I used PET-OMat-S in UPET to find which of 14 crystals of space group R3m reaches a Debye temperature of 406.8 K. The tolerance was 20.0 K, and each run covered one candidate.

The mean nearest-neighbour distance of every candidate is already known from earlier calculations. I have listed them below.

```
candidate     mean nearest-neighbour distance (Å)
Al2In3Sb2As3                               2.6351
TiTaW5Mo                                   2.7357
Al2SbAs                                    2.5413
MgZn4Te5                                   2.6868
AlB3As2P2                                  2.0618
AlCdSbS                                    2.4810
Si9C                                       2.2233
V2AlC                                      2.1991
LiGaTe2                                    2.6259
Zr3N2                                      2.2688
AlIn3SbAs3                                 2.6580
Nb3VWC5                                    2.1862
NaZrS2                                     2.6752
Be3Hg2Se3S2                                2.2836
```

Earlier results tell us something about crystals of space group R3m. When the mean nearest-neighbour distance is larger, the Debye temperature is mostly lower. I relied on that.

1. The first candidate is Si9C. Its Debye temperature comes out as 621.4 K.
2. The value is too high. Next came AlCdSbS, with a larger mean nearest-neighbour distance of 2.4810 Å. That gives 247.1 K.
3. The result is below the target. I moved to a crystal with a smaller mean nearest-neighbour distance, Be3Hg2Se3S2 with 2.2836 Å. It comes out at 271.5 K.
4. This falls short. Zr3N2 has a smaller mean nearest-neighbour distance, 2.2688 Å, so I tried it next. It gives 397.8 K.

That settles it, after four runs in total.